Among 12 crystals that contain titanium, we seek one with a volume per atom of 10.03 Å³, allowing a deviation of 0.40 Å³. Each candidate is calculated separately with r2SCAN+rVV10, using VASP.

Before any calculation of the target property, the mean atomic mass of every candidate was already available, as listed below.

```
candidate           mean atomic mass (u)
TiCo2Ge (Heusler)                  59.59
Ba2TiTaO6 (Fm-3m)                  59.95
Ti3Au (Cu3Au type)                 85.14
HfTiN2 (P4/mmm)                    63.59
Ba2TiPbO6 (P4/mmm)                 62.57
TiAl2Mo (P4/mmm)                   49.45
Ti3VSi4 (Pmmm)                     38.36
Ti2WSe6 (C2/m)                     83.71
TiCu4Ag (F-43m)                    68.32
TiTe2 (CdI2 type)                 101.02
TiO2 (Pbcn)                        26.62
TiN (rock salt)                    30.94
```

For crystals that contain titanium, earlier results show that the mean atomic mass and the volume per atom mostly rise together, with a higher mean atomic mass usually meaning a larger volume per atom. This pattern guided which candidates were tried. A first calculation, for Ba2TiTaO6, returns 13.22 Å³. That result is too high, so the next candidate is a crystal with a lower mean atomic mass: Ti3VSi4, whose mean atomic mass is 38.36 u. It gives 13.93 Å³. With Ti3VSi4, the result moved the wrong way despite the rule of thumb, so other factors besides the mean atomic mass play a part. The search is continued. Since the value lies above the target, the search moves to a lower mean atomic mass and takes TiO2 (26.62 u), which yields 10.20 Å³. With this the search ended, since this crystal meets the target of 10.03 Å³, after three runs in total.